# Dependence of the volume per atom of Ag3AsSe3 (R3c) on biaxial strain in the (0001) plane

At what biaxial strain in the (0001) plane does the volume per atom of Ag3AsSe3 (R3c) equal 22.39 Å³ to within 0.01 Å³? This is determined by PBEsol calculations in GPAW. Calculations are available only at the following settings: 0, +0.75, +1.5 and +2.25 %.

Run 1: at 0 %, result 22.20 Å³.

The setting +0.75 % is chosen next, since the value so far is too low and stretching a crystal usually gives it more volume. The calculation at +0.75 % gives 22.27 Å³.

Assuming a straight line through the last two results, the target lies near +2.04 %. The run is made at the closest available setting, +2.25 %, and gives 22.43 Å³.

The target lies between the results at +0.75 % and +2.25 %, so the next run is at +1.5 %, between the two. It gives 22.38 Å³.

The deviation from 22.39 Å³ is within the tolerance. The search is complete after four runs.

The runs are summarized in the following table, in chronological order.

| strain (%) | volume per atom (Å³) |
|---|---|
| 0 | 22.20 |
| 0.75 | 22.27 |
| 2.25 | 22.43 |
| 1.5 | 22.38 |